Runs with PBE+D3(BJ) in the unnamed plane-wave code were carried out on ZnSnO2 (P4mm) to find the pressure that gives a density of 6.065 g/cm³, within 0.030 g/cm³. The choice of setting is confined to 0, 1, 2 and 4 GPa, as runs cannot be performed anywhere else.

A first run was made at 0 GPa, giving 5.701 g/cm³. It is known that pressure raises the density. As the current value is too low, 1 GPa is chosen for the next run, and a value of 5.897 g/cm³ is obtained. A straight line through the last two runs reaches the target at about 1.9 GPa. The nearest available setting, 2 GPa, was run next and gave 6.057 g/cm³. The result lies within the tolerance of the target, and no further runs are made. In total, three runs were required.